Problem: from 14 films that contain magnesium, find a crystal with an ionisation energy of 5.0 eV (tolerance 0.1 eV). The ionisation energy is computed with r2SCAN in VASP 6.6.1 for one candidate at a time. Structural relaxation preceded the calculations and was done with PBEsol. For each candidate, the table lists the band gap obtained in earlier calculations.

| candidate | crystal structure | film | band gap (eV) |
|---|---|---|---|
| Mg2Cd3O5(110) | – | 9 Å, Mg at the surface | 1.33 |
| MgCd4Te3Se2(100) | I-4m2 | 6.7 Å | 1.77 |
| MgCdS2(110) | P4/mmm | 15.9 Å | 0.79 |
| Mg3Se2S(100) | I-4m2 | 8.3 Å | 3.50 |
| Mg3Te2S(11-20) | P3m1 | 8.7 Å | 3.04 |
| Mg2Sn(110) | antifluorite | 9.5 Å | 0.54 |
| MgZnSeS(11-20) | R3m | 6.0 Å | 3.03 |
| MgGeO3(100) | C2/m | 6.2 Å | 4.23 |
| MgO(001) | rock salt | 8.4 Å | 4.25 |
| Mg2SeS(11-20) | R-3m | 7.5 Å | 2.09 |
| CaMgSi(010) | Pnma | 6.6 Å | 0.20 |
| LiMgSb(110) | half-Heusler | 6.7 Å | 0.53 |
| MgCd3Te2S2(11-20) | R3m | 8.7 Å | 2.00 |
| MgO2(11-20) | R-3m | 6.3 Å | 3.00 |

For films that contain magnesium, earlier results indicate that a larger band gap mostly goes with a higher ionisation energy. The search uses this relation. We start with Mg3Te2S(11-20), which gives 6.1 eV. Since the value exceeds the target, we turn to a crystal with a smaller band gap, MgCd4Te3Se2(100) (1.77 eV). Its result is 5.4 eV. Joining the last two results by a straight line gives a band gap of about 1.04 eV for the target. Among those left, MgCdS2(110) is closest, at 0.79 eV, and it gives 5.0 eV. This matches the target of 5.0 eV within the tolerance. The crystal sought has been found.